The biaxial strain in the (010) plane at which the mean nearest-neighbour distance of Y2Zn4CoPb4 (Pmm2) reaches 2.9049 Å, within 0.0020 Å, is sought by calculations with PET-OMat-S in UPET. No settings other than -1, 0, +1 and +2 % were considered in the runs.

The search is started at 0 %, which gives 2.8809 Å. The result is too low, and stretching a crystal usually moves its atoms apart. The next setting is therefore +1 %, for which 2.8943 Å is obtained.

From the last two runs, a straight line suggests about +1.8 %. The closest setting available is +2 %, which yields 2.9048 Å. This is within the tolerance, and the search is ended.